Selection by elastic constant C33 among crystals of space group R-3m

Among 11 crystals of space group R-3m, the one with an elastic constant C33 of 20 GPa, within 1 GPa, is sought. Candidates are calculated one after another with PBE+D3(BJ), using the unnamed code.

Values of formation energy from earlier calculations are available for all candidates and are given below.

| candidate | formation energy (eV/atom) |
|---|---|
| ZnPbI4 | -0.817 |
| Bi3SbS6 | -0.450 |
| CdPbI4 | -0.894 |
| CdCl2 | -1.210 |
| Sb2Te3 | -0.126 |
| GaS | -0.731 |
| Bi3SbSe6 | -0.368 |
| In2Te3 | -0.249 |
| MnPbI4 | -0.828 |
| NiO2 | -0.681 |
| Nb2Mo2O11 | -2.270 |

For crystals of space group R-3m, a higher formation energy has in earlier results usually been accompanied by a higher elastic constant C33. The next candidate was selected accordingly.

Starting with NiO2, the calculated value is 34 GPa.

The result lies above the target, so CdCl2, whose formation energy is lower at -1.210 eV/atom, is calculated next. It yields 20 GPa.

Its value lies within the tolerance, and it is thus the crystal sought.